Calculations with PET-OMAD-S in UPET are used to find which of 12 crystals of three elements reaches a maximum zone-centre phonon frequency without LO shift of 321.0 cm⁻¹, within 20.0 cm⁻¹. We go through the candidates one by one. Earlier calculations provide a useful starting point. The table lists the mean nearest-neighbour distance of every candidate.

| candidate | structure | mean nearest-neighbour distance (Å) |
|---|---|---|
| In6SbP5 | Cm | 2.5651 |
| ZrTaSi2 | Pmc2_1 | 2.5406 |
| Cd2SbCl | R3m | 2.7405 |
| TiAlPt2 | P4mm | 2.5676 |
| MgZn2Te3 | P3m1 | 2.6615 |
| HfWO5 | Pm | 1.9013 |
| TaNbC | P3m1 | 2.1782 |
| KBiO3 | cubic perovskite | 2.2800 |
| Si5Sn2C | Cmm2 | 2.2007 |
| SnPbO3 | P4mm | 2.1375 |
| PbZrO3 | P4mm | 2.1324 |
| ScNbB4 | P6/mmm | 2.0070 |

For crystals of three elements, earlier results suggest a pattern. Where the mean nearest-neighbour distance is larger, the maximum zone-centre phonon frequency without LO shift is mostly lower. We let this guide the search.

Our first calculation is for ScNbB4. The maximum zone-centre phonon frequency without LO shift is 785.8 cm⁻¹. That is too high, so next we pick a crystal with a larger mean nearest-neighbour distance: TiAlPt2, at 2.5676 Å. It gives 308.0 cm⁻¹. That value is near enough to the target, and we stop here with this crystal.